This record addresses the following question: at which share of Ti replaced by Hf does the density of states near the Fermi level of Ti3Co3SiGe2 (P-6) reach 0.72 states/eV per atom, within 0.01 states/eV per atom? The answer is determined by calculations with PBEsol in the unnamed code. Results exist for the settings 0, 33.3, 66.7 and 100 % only. Intermediate settings were not computed.

A first calculation at 66.7 % gives 0.68 states/eV per atom. The value is too low, and a single point does not indicate the direction of change. A second run at 33.3 % gives 0.72 states/eV per atom. With 0.72 states/eV per atom at 33.3 %, the target of 0.72 states/eV per atom is met. In total, two runs were required.